Goal: find the share of O replaced by N at which Ta3VO10 (Pm) has a lattice parameter a of 3.914 Å within 0.002 Å, using PET-OMat-S calculations in UPET. At settings other than 0, 2.5, 5 and 10 %, no runs can be done.

A first calculation at 2.5 % returns 3.928 Å. One point cannot show which way lowers the value, so a second run is made at 5 %: 3.944 Å. From the last two results, a straight line suggests roughly 0.3 %. The nearest choice is 0 %, which gives 3.915 Å. This falls within the tolerance, so the search for 3.914 Å ends with three runs.

Run log, in chronological order:

| share replaced (%) | a (Å) |
|---|---|
| 2.5 | 3.928 |
| 5 | 3.944 |
| 0 | 3.915 |